### Finding a target density among crystals of space group P3m1 that contain selenium

This section looks for a density of 10.04 g/cm³, within 0.20 g/cm³, among 13 crystals of space group P3m1 that contain selenium. We compute the density of each candidate separately, with PBE+D3(BJ) in the unnamed plane-wave code. Each candidate is listed below with its known mean atomic mass.

```
candidate	mean atomic mass (u)
Ge2SeS3	53.4
Pt3Te2Se4	128.5
V2Te2SeS	78.0
ReWSe2S2	98.7
VAsSe2S2	58.0
Zr5Se3S7	61.2
TiSn2Se3S3	68.7
Nb2Te3Se	107.9
Ga3InTeSe3	86.1
NbMo3Se2S6	60.9
TaReSe3S	106.0
Al3Ga5Te2Se3S3	63.6
Re2SeS3	91.3
```

Among crystals of space group P3m1 that contain selenium, earlier results link a higher mean atomic mass to a higher density in most cases. This guides the search.

The first candidate is V2Te2SeS. Its density comes out at 6.23 g/cm³. Since the result is too low, Pt3Te2Se4 comes next. Its mean atomic mass of 128.5 u is higher. The calculation gives 10.09 g/cm³. This meets the target of 10.04 g/cm³, so the search ends here.